On the biaxial strain in the (001) plane required for a given volume per atom in FeNi5O6 (C2/m)

At which biaxial strain in the (001) plane does the volume per atom of FeNi5O6 (C2/m) reach 9.64 Å³, within 0.01 Å³? This was determined by PBE calculations in the unnamed code. The available settings are limited to -1, 0, +1 and +2 %.

The search begins at 0 %, where the result is 9.57 Å³. So far the value is too low. It is known that stretching a crystal usually gives it more volume. The search therefore continues with +1 %, and the result is 9.65 Å³. This value meets the target within the tolerance, and the search is therefore complete.